Screening crystals of space group Pm by formation energy

The task: find one of 12 crystals of space group Pm whose formation energy is -0.279 eV/atom, within 0.020 eV/atom. We calculate candidates one by one with optB88-vdW in VASP.

The table below shows the mean nearest-neighbour distance for each candidate, taken from earlier calculations.

| candidate | mean nearest-neighbour distance (Å) |
|---|---|
| NiPtSiGe | 2.387 |
| Ga2In2Sb3As | 2.640 |
| CoPd2PtGe4 | 2.455 |
| GeSnSe3S | 2.594 |
| Pd2PtRuGe4 | 2.498 |
| Pd2PtIrGe4 | 2.500 |
| WMoS4 | 2.428 |
| PdPt3Si3Ge | 2.454 |
| TiTaWN3 | 2.169 |
| GeSnSeS3 | 2.523 |
| NiPd2PtGe4 | 2.475 |
| Ni4Si3Ge | 2.302 |

Earlier results for crystals of space group Pm show that those with a larger mean nearest-neighbour distance mostly have a higher formation energy. We use this to guide the choice.

We start with TiTaWN3. The result is -1.259 eV/atom.

The result lies below the target. The next candidate needs a larger mean nearest-neighbour distance. We take GeSnSe3S (2.594 Å) and get -0.265 eV/atom.

That matches the target of -0.279 eV/atom, and we stop here after two runs.